Finding the pressure at which TiCu (P4/nmm) reaches a target mean nearest-neighbour distance

Goal: find the pressure that gives TiCu (P4/nmm) a mean nearest-neighbour distance of 2.50 Å, to within 0.01 Å. Method: PET-MAD-S 1.6 in UPET. The setting is limited to a fixed set. It can take 0, 5, 10, 15 and 20 GPa, and nothing in between.

First run: 5 GPa. Result: 2.55 Å.

We try 15 GPa next, because the value is too high and pressure usually brings the atoms closer together. The run gives 2.50 Å. This meets the target. At 15 GPa, the value is 2.50 Å. The search took two runs.